Crystals that contain selenium and their effective electron masses: finding the one we needed

Among 10 crystals that contain selenium, we looked for a crystal whose effective electron mass came to 0.230 mₑ, to within 0.007 mₑ, running PBEsol in VASP 6.6.1 for one candidate at a time. Earlier calculations had already given us the minimum direct gap of all the candidates. They are listed here.

| candidate | structure | minimum direct gap (eV) |
|---|---|---|
| MgPbSeS | P3m1 | 1.71 |
| Mg4Te2SeS | P3m1 | 1.66 |
| Al2Se3 | R-3c | 1.38 |
| Mg4Cd4Se3S5 | R3m | 1.05 |
| CaBeSeS | P3m1 | 1.70 |
| Mg3ZnSe4 | P-6m2 | 0.71 |
| Na2Li2TeSe | R3m | 2.07 |
| Zn3Se2S | I-4m2 | 1.44 |
| ZrSiSe4 | I4_1/amd | 0.92 |
| ScGeSe2I | I-4m2 | 0.85 |

For crystals that contain selenium, earlier results suggested that when the minimum direct gap was larger, the effective electron mass was mostly larger too. That steered the choice. We started with Na2Li2TeSe, which gave 0.247 mₑ. The value was too high. Next came MgPbSeS, a crystal with a smaller minimum direct gap (1.71 eV), and it gave 0.417 mₑ. For MgPbSeS the value went the wrong way, which showed that minimum direct gap did not tell the whole story. The search continued. Since the result was above the target, we moved to a smaller minimum direct gap and took ScGeSe2I (0.85 eV), which gave 0.207 mₑ. From the last two results, a straight line gave about 0.94 eV as the minimum direct gap to aim for. Among the remaining crystals ZrSiSe4 was closest, at 0.92 eV, and it gave 0.227 mₑ. So this was the crystal we had been looking for.